Selection of crystals with the cubic perovskite structure by lattice parameter a

The search looked for a lattice parameter a of 4.149 Å, within 0.100 Å, among 12 crystals with the cubic perovskite structure. Each candidate was calculated in turn in VASP at the PBE level.

Below, the already known mean atomic mass is listed for every candidate.

| candidate | mean atomic mass (u) |
|---|---|
| YFeTe3 | 105.5 |
| YScO3 | 36.4 |
| BaSnO3 | 60.8 |
| SrRuSe3 | 85.1 |
| NdGaO3 | 52.4 |
| MoPbO3 | 70.2 |
| TlCdCl3 | 84.6 |
| LaFeO3 | 48.6 |
| SrTaO3 | 63.3 |
| TlPbI3 | 158.5 |
| CsBaI3 | 130.2 |
| MnTlF3 | 63.3 |

The search was guided by a trend seen earlier for crystals with the cubic perovskite structure: where the mean atomic mass was higher, the lattice parameter a was mostly larger as well.

1. The calculation for MnTlF3, the starting candidate, gave 4.302 Å.
2. A candidate with a lower mean atomic mass was needed because the result was too high. BaSnO3, with 60.8 u, gave 4.189 Å.

As this crystal met the target of 4.149 Å, it was taken as the result of the search.